# MgZnO2 (P4/mmm): choosing the biaxial strain in the (001) plane to obtain a given maximum zone-centre phonon frequency without LO shift

Calculations with VASP, using PBEsol, are employed to determine the biaxial strain in the (001) plane at which the maximum zone-centre phonon frequency without LO shift of MgZnO2 (P4/mmm) equals 488.34 cm⁻¹ to within 1.00 cm⁻¹. Calculations are, however, available only at -0.75, 0, +0.75 and +1.5 %, so the answer must be drawn from these settings alone.

The calculation at +0.75 % returns 507.29 cm⁻¹. This is too high, and a single run does not show in which direction to proceed, so a second run is made at 0 %. It gives 497.48 cm⁻¹. Drawing a straight line through the two most recent results, one expects the target at roughly -0.70 %. At -0.75 %, the nearest available setting, the value is 487.90 cm⁻¹. As this is within the tolerance of the target, the search is complete, having required three runs in all.